The task is to find, among 12 films that contain copper, a crystal whose work function is 4.25 eV within 0.02 eV. I run PBEsol in GPAW for one candidate after another.

For each candidate, the mean nearest-neighbour distance is known from earlier work, and I collect the values in the following table.

| candidate | crystal structure | film | mean nearest-neighbour distance (Å) |
|---|---|---|---|
| Al3InCu2(110) | Fmm2 | 8.6 Å | 2.515 |
| CrCuSe2(11-20) | R3m | 3.7 Å | 2.354 |
| Ta3Cu(111) | Cu3Au type | 4.6 Å | 2.721 |
| MgAlTlCu(001) | – | 7 Å, Tl at the surface | 2.638 |
| Mn2CuSn(100) | Ama2 | 8.6 Å | 2.557 |
| Al2CuAu(100) | P2_1/m | 18.6 Å | 2.506 |
| CuSbS2(100) | Pmn2_1 | 7.7 Å | 2.368 |
| AlCu3Sn(001) | – | 8 Å, Sn at the surface | 2.458 |
| Ni2Cu3(111) | – | 10 Å, Ni at the surface | 2.480 |
| Al4CuRu(100) | I422 | 8.9 Å | 2.506 |
| AlInCu(110) | Fmmm | 6.6 Å | 2.570 |
| Cu2GeSe3(010) | Imm2 | 17.5 Å | 2.353 |

Among films that contain copper, earlier results show that a larger mean nearest-neighbour distance mostly comes with a smaller work function. So I use the mean nearest-neighbour distance to decide which candidate to try.

I start with Al2CuAu(100). The calculation gives 4.53 eV. Too high. The next candidate should have a larger mean nearest-neighbour distance, so I pick MgAlTlCu(001) (2.638 Å), which gives 4.20 eV. Too low. The next candidate should have a smaller mean nearest-neighbour distance, so I pick AlInCu(110) (2.570 Å), which gives 4.26 eV. This is the crystal I was after, which ends the search.